For 12 crystals that contain silver, the question is which one has a density of 9.5 g/cm³, give or take 0.4 g/cm³. The density of each candidate is calculated in turn with WC in SIESTA 5.4.2. Already available for all candidates is the mean atomic mass, given in this table.

| candidate | structure | mean atomic mass (u) |
|---|---|---|
| RbAgI2 | P-3m1 | 111.8 |
| RhAgO2 | R-3m | 60.7 |
| NiCu4AgSn2 | Pm | 82.3 |
| CuAgPtSn | F-43m | 121.3 |
| AgAu | CsCl type | 152.4 |
| Ga2AgAsS2 | I-4m2 | 64.4 |
| NaAg2SbS4 | I-42m | 61.1 |
| AgW3 | Cmmm | 164.8 |
| InCuAg2 | P3m1 | 98.5 |
| Cu2AgPd3Sn2 | Pm | 99.0 |
| Li2AgPb | F-43m | 82.2 |
| Cu2AgAu3Sn2 | Pm | 132.9 |

Guided by earlier results for crystals that contain silver, the search assumes that a higher mean atomic mass mostly means a higher density.

The first candidate is Ga2AgAsS2, and its density comes out as 4.8 g/cm³. Since the value is below the target, a candidate with a higher mean atomic mass is chosen: Cu2AgPd3Sn2, at 99.0 u. Its result is 10.5 g/cm³. By a linear estimate from the last two results, the target corresponds to a mean atomic mass of about 92.9 u. Among those left, InCuAg2 is nearest with 98.5 u. It gives 9.5 g/cm³. Here the search is complete. This is the crystal that matches 9.5 g/cm³.